### Search among crystals of space group P3m1 for a given minimum direct gap

Among 9 crystals of space group P3m1, one is sought whose minimum direct gap lies within 0.200 eV of 1.118 eV. Each candidate is calculated in turn with G0W0@PBE in VASP. Geometries were taken from a prior relaxation with r2SCAN. Below is the known mean atomic mass of every candidate.

```
candidate  mean atomic mass (u)
Si3Ge                        39
Al5BN6                       19
MgGeN2                       31
AlBN2                        16
GaInP2                       62
Ga2InBN4                     40
Al2SbAs                      63
ScGa2BN4                     31
AlGa2AsP2                    51
```

Earlier work on crystals of space group P3m1 shows that a higher mean atomic mass is mostly found together with a smaller minimum direct gap, and this is used to direct the search.

The search starts with Ga2InBN4, which gives 1.716 eV. Too high. Moving to a higher mean atomic mass, the search takes AlGa2AsP2, whose mean atomic mass is 51 u, and obtains 2.157 eV. The result for AlGa2AsP2 moved away from the target, contrary to the working rule, so the mean atomic mass is not all that counts. The search continues. Since the value lies above the target, GaInP2 is chosen for its higher mean atomic mass of 62 u. Its result is 1.410 eV. Above target. Next: Al2SbAs, higher mean atomic mass (63 u). Result: 1.257 eV. That identifies the crystal in question, and the search stops here.